### Determination of the pressure at which TaCoRhRu (Pmmm) attains a target lattice parameter a

The pressure at which the lattice parameter a of TaCoRhRu (Pmmm) reaches 3.7498 Å, within 0.0020 Å, was sought by calculations at the PBE level with GPAW. No runs can be carried out except at 0, 2.5, 5 and 7.5 GPa.

A first calculation was made at 0 GPa, yielding 3.7804 Å. So far the result is too high. It is known that pressure usually shortens the lattice parameters. Accordingly, 2.5 GPa is chosen as the next setting, and 3.7698 Å is obtained.

Drawing a straight line through the last two points yields about 7.2 GPa for the target. The next run was therefore performed at 7.5 GPa, giving 3.7497 Å. The target of 3.7498 Å is thus met within the tolerance, and the search is ended after three runs.